Using PBEsol in VASP, we compute the minimum optical phonon frequency of 11 crystals that contain silicon one by one until a candidate reaches 150.2 cm⁻¹ within 4.0 cm⁻¹. Earlier calculations provide the bulk modulus of each candidate, listed in the following table.

```
candidate              bulk modulus (GPa)
Sc2SiSnO7 (Cm)                     122.79
HfRuSi (half-Heusler)              167.19
ZnSiN2 (P3m1)                      183.83
SiGe (Pmma)                         81.54
La2SiGe (Amm2)                      69.91
SrSi (Cmcm)                         47.25
WSi2O6 (C222)                       77.52
RuWSi2 (Heusler)                   254.40
Co3PdSi3Ge (R3)                    204.75
BaSiF6 (R-3m)                       61.10
W2MoSi6 (C222)                     230.48
```

We select candidates using earlier results for crystals that contain silicon, in which a higher bulk modulus mostly accompanies a higher minimum optical phonon frequency. WSi2O6 comes first, with a calculated minimum optical phonon frequency of 60.3 cm⁻¹. To bring the value up, we move to W2MoSi6, which has a higher bulk modulus (230.48 GPa). Its result is 155.8 cm⁻¹. A linear estimate from the last two results places the target near a bulk modulus of 221.51 GPa. The nearest remaining candidate, Co3PdSi3Ge with 204.75 GPa, yields 131.9 cm⁻¹. The search does not yield a crystal. By the guiding rule and the computed results, a suitable crystal has a bulk modulus above 204.75 GPa and below 230.48 GPa. None of the candidates left untried meets this condition. The nearest value among the results belongs to W2MoSi6 and amounts to 155.8 cm⁻¹.